### The longitudinal speed of sound of crystals of space group P-6m2: picking a crystal that meets a target

We are looking for a longitudinal speed of sound of 4.745 km/s, within 0.100 km/s, among 8 crystals of space group P-6m2. The longitudinal speed of sound is calculated for one crystal at a time, with PET-MAD-S 1.6 in UPET. We start from the mean nearest-neighbour distance of the candidates, which earlier calculations provide:

| candidate | mean nearest-neighbour distance (Å) |
|---|---|
| ZrHfNb2N4 | 2.2307 |
| MgCdSe2 | 2.6339 |
| ScZn2Te3F | 2.6772 |
| KSnPBr2 | 2.7782 |
| ScV2N2Cl | 2.0642 |
| PtRu9 | 2.6341 |
| ZrHf3Nb4N8 | 2.2271 |
| W2Mo3N5 | 2.1573 |

This trend holds for crystals of space group P-6m2 in earlier results: a larger mean nearest-neighbour distance mostly comes with a lower longitudinal speed of sound. It helps us decide which candidate to try.

Our first calculation is for KSnPBr2, and it gives a longitudinal speed of sound of 3.603 km/s. Being below the target, the result points to a smaller mean nearest-neighbour distance. For PtRu9 (mean nearest-neighbour distance 2.6341 Å), the calculation gave 5.818 km/s. Using a linear estimate through the last two points, we aim for a mean nearest-neighbour distance of about 2.7039 Å. That leads us to ScZn2Te3F, with 2.6772 Å, and the result is 3.747 km/s. The search ends without finding a suitable crystal. By our rule and the values computed so far, the mean nearest-neighbour distance should lie between 2.6341 Å and 2.6772 Å, yet none of the remaining candidates falls there. The closest result was for ScZn2Te3F, which gave 3.747 km/s.